### Which biaxial strain in the (0001) plane brings TiSe2 (CdI2 type) to the wanted Fermi velocity?

At which biaxial strain in the (0001) plane does the Fermi velocity of TiSe2 (CdI2 type) come to 4.39 ×10⁵ m/s, within 0.04 ×10⁵ m/s? We run LDA calculations in CP2K to find out. We restrict the search to 0, +1, +2 and +3 %, since the setup allows runs at these settings only.

At +2 %, the first calculation yields 3.95 ×10⁵ m/s.

Since the value is too low and one point gives no direction, we make a second run at 0 %. It yields 4.41 ×10⁵ m/s.

This falls within the tolerance, which completes the search in two runs.

We interpolate between the runs and find that 4.39 ×10⁵ m/s exactly corresponds to about +0.09 %.